Sought: the biaxial strain in its plane that gives Ge2PBr (single layer) a minimum direct gap of 1.272 eV, within 0.006 eV. All runs were made with PBE in GPAW. No settings other than -2.4, -1.2, 0, +1.2 and +2.4 % were considered in the calculations.

The first run, at -2.4 %, gives 1.349 eV.
The extreme setting used first gave too high a value. Consequently, only the settings on one side were left to be tried, and the run with -1.2 % followed, yielding 1.315 eV.
A linear estimate through the last two results gives about +0.3 %. The closest available setting, 0 %, is used next and yields 1.284 eV.
The last step went the right way but not far enough, so +2.4 %, further on, is taken next. It gives 1.229 eV.
The results at 0 % and +2.4 % bracket the target. A run at +1.2 %, in between, gives 1.252 eV.
Although 1.272 eV is bracketed by the results for 0 % and +1.2 %, which are neighbouring settings, neither result is close enough to it. No finer setting is available. The best result is 1.284 eV, for 0 %, and linear interpolation puts the target at about +0.4 %.